A search was undertaken among 12 crystals that contain platinum for a bulk modulus of 119.86 GPa, within 6.00 GPa. Candidates are treated individually, with PET-MAD-S 1.6 in UPET 0.3.1.

The table below records the formation energy of the candidates, taken from earlier calculations.

| candidate | structure | formation energy (eV/atom) |
|---|---|---|
| BaInPt | P-6m2 | -0.7885 |
| Cs2PtH3F3 | Fmm2 | -1.4653 |
| Pt4Pb7Sb | R3 | -0.2155 |
| PdPtSi | half-Heusler | -0.7319 |
| Ba2AuPtAs2 | P-6m2 | -1.1019 |
| Sr2CdPt | R3m | -0.5666 |
| CdPt3 | Cu3Au type | -0.2434 |
| LaGaPt2Ge | Pmm2 | -1.0596 |
| Al2CuPt | P3m1 | -0.2846 |
| NbCuPtRu | P4mm | -0.3529 |
| Pd3PtGe4 | Pm | -0.4366 |
| Pt3IrSi4 | Pm | -0.7330 |

The choice among the candidates draws on earlier results for crystals that contain platinum, in which those with a higher formation energy mostly also have a higher bulk modulus.

1. The first candidate is CdPt3, whose bulk modulus comes out as 180.35 GPa.
2. The result lies above the target. Accordingly, Sr2CdPt was selected, whose formation energy of -0.5666 eV/atom is lower. Its calculation yielded 34.78 GPa.
3. From a linear estimate through the last two points, a formation energy of about -0.3777 eV/atom is expected to meet the target. NbCuPtRu, with -0.3529 eV/atom, lies closest, and it gave 208.86 GPa.
4. A straight line through the last two results places the target at a formation energy of about -0.4622 eV/atom. Of the remaining candidates, Pd3PtGe4 comes nearest, at -0.4366 eV/atom, and it gave 123.10 GPa.

The result matches the target of 119.86 GPa, so this is the crystal that was looked for.